Here the minimum direct gap of Mg2CdHgTe4 (Cm) should come out at 0.81 eV, within 0.01 eV. The unknown is the biaxial strain in the (010) plane. We search for it with PBE runs in VASP 6.6.1. We can only run the calculations at -1, 0, +1 and +2 %.

A first calculation at 0 % gives 0.89 eV.

That is too high. One run cannot show which way to go, so we try a second setting, at -1 %. It gives 0.91 eV.

That step went the wrong way. We turn back and try +1 %, on the other side. It gives 0.81 eV.

The target is met, so the search finishes.